# Screening crystals that contain cadmium for a target minimum direct gap

Among 11 crystals that contain cadmium, one with a minimum direct gap of 0.969 eV, within 0.090 eV, is sought. The minimum direct gap is obtained with PBEsol in Quantum ESPRESSO, one candidate per run. The crystal structures were relaxed with PBE before these calculations. Known values of mean atomic mass for all candidates are listed here.

| candidate | structure | mean atomic mass (u) |
|---|---|---|
| Cd5Te3Se2 | Cm | 110 |
| Zn3CdSe4 | P3m1 | 78 |
| ScInCdO4 | R3m | 48 |
| ZnCd2Te3 | P6_3mc | 112 |
| Be3Cd3Se5S | P3m1 | 66 |
| CdS | wurtzite | 72 |
| CdCO3 | R-3c | 34 |
| CdHSeCl | P6_3mc | 57 |
| Li2CdSiO4 | C222_1 | 27 |
| GaInCdO4 | R3m | 52 |
| CaCdAsI | Pmm2 | 89 |

The candidates are crystals that contain cadmium. For such crystals that contain cadmium, earlier results link a higher mean atomic mass with a smaller minimum direct gap in most cases. The choice relies on this link.

1. CdHSeCl is calculated first and gives 1.579 eV.
2. To bring the value down, CdS is calculated next, with a higher mean atomic mass of 72 u. It yields 0.942 eV.

The result matches the target of 0.969 eV within the tolerance, so this crystal is the one sought.